**Searching crystals that contain cadmium for a given density**

Question: which of 9 crystals that contain cadmium has a density of 6.47 g/cm³, within 0.20 g/cm³? The density is calculated with HSE06 in VASP, one candidate at a time.

The mean atomic mass of each candidate is already known:

```
candidate,structure,mean atomic mass (u)
CdAg3,Cu3Au type,109.00
MgZn2CdS4,I-42m,49.46
NaCdF3,cubic perovskite,38.48
Cd4SeS3,Cm,78.10
Cd2Ag4GeSnS8,Pm,69.01
CdS,P6_3mc,72.23
CdTe,zinc blende,120.00
RbCdF3,cubic perovskite,50.97
CdHgS2,P4/mmm,94.28
```

For crystals that contain cadmium, a higher mean atomic mass has mostly gone with a higher density in earlier results, and the choice follows this. MgZn2CdS4 is calculated first and gives 3.75 g/cm³. To raise the result, the next crystal has a higher mean atomic mass: CdHgS2, 94.28 u, giving 7.57 g/cm³. A linear estimate puts the target at a mean atomic mass of about 81.37 u. Cd4SeS3, at 78.10 u, is the nearest remaining candidate and gives 4.91 g/cm³. All three runs are done, and none gives the wanted crystal. By the search rule and the results, its mean atomic mass should be between 78.10 u and 94.28 u, but no untried candidate falls there. The closest result was 7.57 g/cm³, for CdHgS2.